It is to be found which of 13 crystals that contain sulfur reaches a band gap of 3.48 eV to within 0.10 eV. For this, HSEsol calculations in VASP 6.6.1 are run on one candidate at a time. Relaxation of the crystal structures was carried out earlier with PBEsol. The mean atomic mass of each candidate is already known and is listed below.

| candidate | structure | mean atomic mass (u) |
|---|---|---|
| Cs2LiVS4 | Fddd | 56.5 |
| Cd3Hg3Te2SeS3 | P31m | 114.1 |
| MgHgS2 | P4/mmm | 72.3 |
| NbS2 | rutile | 52.3 |
| Pb6Te3SeS2 | P31m | 147.4 |
| Mg2SeS | P-4m2 | 39.9 |
| Ga2Cu2SeS3 | Pc | 55.2 |
| AlGaCdS4 | I-4 | 48.2 |
| K2HfSb2S6 | P-3 | 63.0 |
| Zn3HgTe2S2 | Cm | 89.5 |
| Sc2GeSnSb2S8 | C222 | 55.8 |
| ZrS | rock salt | 61.6 |
| NaInS2 | R-3m | 50.5 |

Earlier results for crystals that contain sulfur show that those with a higher mean atomic mass mostly have a smaller band gap. This trend is used to guide the choice of candidates.

A first calculation was made for NaInS2, giving 2.74 eV.

The value is too low. The search moves to a lower mean atomic mass. For Mg2SeS, with 39.9 u, the result is 3.72 eV.

A linear estimate from the last two results places the target near a mean atomic mass of 42.5 u. The closest remaining candidate is AlGaCdS4, at 48.2 u, for which 3.47 eV was obtained.

This is the crystal that was looked for, and no further candidates are examined. In total, three runs were required.